**Ta2O5 (Pmmn): adjusting biaxial strain in the (001) plane to reach a set mean nearest-neighbour distance**

At what biaxial strain in the (001) plane does Ta2O5 (Pmmn) have a mean nearest-neighbour distance of 1.972 Å, within 0.004 Å? r2SCAN runs in the unnamed code are used to find out. The available settings are 0, +1.5, +3 and +4.5 %, and nothing in between can be run.

A first calculation at 0 % returns 1.902 Å. The value so far is too low. Since stretching a crystal usually moves its atoms apart, the next setting is +3 %. It gives 1.962 Å. That step moved toward the target, not far enough. A run at +4.5 % yields 1.972 Å. That is within the tolerance of the target, so the search ends.